**Dependence of the volume per atom of ZrTiO4 (Pmma) on the share of Ti replaced by Sn**

Calculations with HSE06, performed in the unnamed plane-wave code, are used to find the share of Ti replaced by Sn at which ZrTiO4 (Pmma) has a volume per atom of 11.99 Å³, allowing a deviation of 0.04 Å³. Calculations are available only at the settings 0, 25, 50, 75 and 100 %.

Starting at 100 %, the calculation produces 12.40 Å³. First run: extreme setting, value too high. Only the settings on one side remain, so 75 % comes next. Result: 12.20 Å³.

The last two results, joined by a straight line, point to about 49 %. Since the nearest available setting is 50 %, the next run is made there. It gives 11.99 Å³. This is close enough to the target of 11.99 Å³, and the search stops.